For Ag5Au3 (Pm), we vary the strain along [100] under uniaxial stress until the uniaxial stress matches 0.82 GPa to within 0.20 GPa, calculated with PBEsol in VASP 6.6.1. The accessible settings are restricted to -2, -1, +1 and +2 %.

Starting from +2 %, the calculation gives 1.69 GPa.

+1 % is chosen next because the value is too high and more stretching needs more tensile stress. This run gives 0.83 GPa. No further adjustment is required, as this result meets the tolerance.